To identify which of 12 crystals that contain nickel has a minimum optical phonon frequency of 120.13 cm⁻¹, within 4.00 cm⁻¹, candidates are calculated singly with LDA in CP2K.

The volume per atom of each candidate is known from earlier calculations and is listed below.

```
candidate           volume per atom (Å³)
Co2NiTe4 (spinel)                 20.252
ZnNiSn2 (P-3m1)                   18.097
NiBi (NiAs type)                  18.433
NiTe2 (CdI2 type)                 21.817
NiCu (P4/mmm)                     10.503
Ni6BAs2 (P-62m)                   10.398
NiSi (Pmmn)                       10.963
CoNiO2 (R-3m)                      9.005
FeNi (P4/mmm)                     10.475
Ni3P (Cu3Au type)                  9.987
Ni3Sn4 (C2/m)                     16.921
ZrNi3 (Cu3Au type)                12.210
```

As a guide, earlier data on crystals that contain nickel show that the minimum optical phonon frequency is mostly lower for those whose volume per atom is larger.

Candidate 1 is ZrNi3, and the result is 159.31 cm⁻¹. Since the value exceeds the target, a crystal with a larger volume per atom is chosen next. This is ZnNiSn2, at 18.097 Å³, which gives 122.74 cm⁻¹. The search ends here, since this crystal meets the target within the tolerance.